Finding the biaxial strain in the (0001) plane that gives Sc2TiGeO6 (R3) a desired mean nearest-neighbour distance

We ask at which biaxial strain in the (0001) plane the mean nearest-neighbour distance of Sc2TiGeO6 (R3) reaches 1.998 Å, within 0.001 Å, and answer this with LDA calculations in Quantum ESPRESSO. Runs are available at -1, 0, +1 and +2 % and at no other settings.

At 0 %, the starting point, the result is 1.981 Å.

The value so far is too low. Since stretching a crystal usually moves its atoms apart, the next run moved to +2 %, which gave 1.998 Å. That result lies within the tolerance, and no further runs were needed. The search took two runs in total.